### Tuning the transverse speed of sound of ScPdSb (half-Heusler) through the share of Pd replaced by Pt

The transverse speed of sound of ScPdSb (half-Heusler) should come to 2.57 km/s, within 0.01 km/s. Runs with r2SCAN in the unnamed plane-wave code search for the share of Pd replaced by Pt that gives it. The only available settings are 0, 25, 50, 75 and 100 %.

First run at 25 %: 2.63 km/s.

This is above the target. With a single run the direction is unclear, so 75 % is tried next: 2.56 km/s.

With this result inside the tolerance, the search is complete.